**Tuning the volume per atom of CdZnS2 (P3m1) by strain along [0001] under uniaxial stress**

This search looks for the strain along [0001] under uniaxial stress that gives CdZnS2 (P3m1) a volume per atom of 21.54 Å³, with a tolerance of 0.01 Å³. All runs use PBEsol in GPAW. Runs are available only at -3.6, -2.4, -1.2 and 0 %.

Starting at 0 % gives a value of 21.82 Å³. It is known that stretching a crystal usually gives it more volume. The value so far being too high, −2.4 % was chosen next and gave 21.63 Å³. By a straight line through the two latest values, the target lies at about −3.5 %. At −3.6 %, the nearest setting, the result is 21.54 Å³. The target is reached at −3.6 %, with 21.54 Å³. In total, three runs were needed.